The search concerns 14 crystals that contain hafnium, of which one with a volume per atom of 14.0 Å³ (within 0.4 Å³) is wanted. Each volume per atom is calculated separately with WC in GPAW 26.7.0.

Values of the mean atomic mass are known for all candidates and are summarised below.

| candidate | mean atomic mass (u) |
|---|---|
| HfZnO3 (R-3) | 58.4 |
| HfInAu (half-Heusler) | 163.4 |
| HfTiN2 (P4/mmm) | 63.6 |
| HfTaC2 (P4/mmm) | 95.9 |
| HfC (P6_3/mmc) | 95.3 |
| HfW3C2 (P6_3/mmc) | 125.7 |
| Li2HfPbSe4 (Pmm2) | 89.4 |
| HfNbGe4 (F222) | 93.7 |
| HfWC (P3m1) | 124.8 |
| HfN (rock salt) | 96.2 |
| HfTaGe2 (P4/mmm) | 126.2 |
| HfSiN2 (P4/mmm) | 58.6 |
| HfOs (CsCl type) | 184.4 |
| BaSrHf2O6 (Fm-3m) | 67.8 |

For crystals that contain hafnium, a higher mean atomic mass has mostly been found together with a larger volume per atom. The next candidate is chosen on this basis.

1. HfInAu is calculated first and yields 21.8 Å³.
2. This is too high, so a crystal with a lower mean atomic mass is taken next: HfNbGe4, with 93.7 u. It gives 16.6 Å³.
3. The last two results, joined by a straight line, suggest a mean atomic mass of about 58.8 u. Among those left, HfSiN2 (58.6 u) is closest, and it gives 11.0 Å³.
4. Linear estimation from the last two results gives a mean atomic mass of about 77.4 u. The nearest remaining candidate, BaSrHf2O6 (67.8 u), is calculated and gives 14.2 Å³.

The target value of 14.0 Å³ is reached with this crystal, after four runs in total.